For MgSe (zinc blende), the task is to locate the share of Mg replaced by Be that gives a band gap of 4.140 eV, with a tolerance of 0.030 eV. The runs are done with G0W0@r2SCAN in VASP. The atomic positions and cell shapes had already been relaxed with r2SCAN before the present calculations. Runs exist for 0, 25, 50, 75 and 100 % and for no other settings, so the question has to be answered on this grid.

The first run, at 50 %, gives 4.284 eV. We are above the target, and with only one run the way forward is not clear. At 25 % the value is 4.447 eV.

A straight line through the last two runs reaches the target at about 72 %. The nearest setting available is 75 %, which gives 4.150 eV. The result therefore meets the target of 4.140 eV within the tolerance, and we end the search.